Using r2SCAN in VASP 6.6.1, we seek the biaxial strain in its plane for which the mean nearest-neighbour distance of SnS2 (single layer) comes to 2.59 Å, allowing a tolerance of 0.01 Å. Runs were possible at 0, +1.5, +3 and +4.5 % and at no other settings, which limits the question to these points.

Starting at 0 %, the calculation returns 2.57 Å. The value so far was too low. Because stretching a crystal usually moves its atoms apart, the next run used +1.5 %, which gave 2.59 Å. The value is therefore acceptable, and the search concludes after two runs in total.